Target: a minimum direct gap of 0.8 eV, within 0.1 eV. Candidates: 12 crystals of space group C2/m. Method: PBEsol in SIESTA, one calculation per candidate.

The table below shows each candidate's volume per atom, as found in earlier calculations.

| candidate | volume per atom (Å³) |
|---|---|
| Sc6AlInN8 | 11.10 |
| Sc2AlInN4 | 10.94 |
| YSc4InN6 | 12.01 |
| LaCO | 16.89 |
| Ge3SnTe4 | 27.53 |
| Mg3ZnSe4 | 20.19 |
| AgNbO3 | 13.94 |
| LaGaAu2O4 | 15.55 |
| Si3Ge2 | 21.44 |
| GaInO3 | 12.58 |
| GaInS3 | 21.34 |
| MgZn4O5 | 9.66 |

For crystals of space group C2/m, earlier data suggest the volume per atom and the minimum direct gap mostly move in opposite directions: a larger volume per atom usually means a smaller minimum direct gap. This steers the search.

Candidate one is LaGaAu2O4, and it gives 1.0 eV.

Above target. Next is LaCO, chosen for its larger volume per atom (16.89 Å³), and it gives 2.8 eV.

Contrary to the rule of thumb, LaCO moved the result away from the target. Other factors besides volume per atom are at work, so the search continues. To bring the value down I need a larger volume per atom, so I calculate Ge3SnTe4 (27.53 Å³) and find 0.2 eV.

Since the value falls short, we turn to Si3Ge2, with a smaller volume per atom of 21.44 Å³. The result is 0.8 eV.

This crystal meets the target, so the search is done.